We need the pressure that brings the Fermi velocity of TiS2 (R-3m) to 3.394 ×10⁵ m/s, within 0.050 ×10⁵ m/s. Runs are made with rev-vdW-DF2 in VASP 6.6.1. Results can be obtained only for 0, 1, 2, 3 and 4 GPa.

The first run is at 0 GPa. It gives 2.961 ×10⁵ m/s. Run one was made at an extreme setting and came out too low. That leaves settings on one side only. 2 GPa is next, with a result of 3.380 ×10⁵ m/s. This is within the tolerance. The search ends after two runs.